I search for the strain along [11-20] under uniaxial stress that brings the maximum zone-centre phonon frequency without LO shift of Si3Ge5 (P3m1) to 394.59 cm⁻¹ ± 5.00 cm⁻¹, calculating with CHGNet 0.3.0 in the chgnet package. Runs are available at -2.4, -1.6, -0.8 and 0 % and at no other settings.

Starting at -0.8 %, I get 362.84 cm⁻¹. Too low so far. I probe -1.6 % to see which way the value moves, and obtain 385.06 cm⁻¹. The value moved the right way but stopped short, so I try -2.4 %, further along. It gives 409.65 cm⁻¹. I stop here without a hit. The target, 394.59 cm⁻¹, falls between the results for the adjacent settings -2.4 % and -1.6 %, and neither result is close enough. I record -1.6 % as the closest, with 385.06 cm⁻¹, and a linear estimate of about -1.91 % for the point where 394.59 cm⁻¹ would be reached.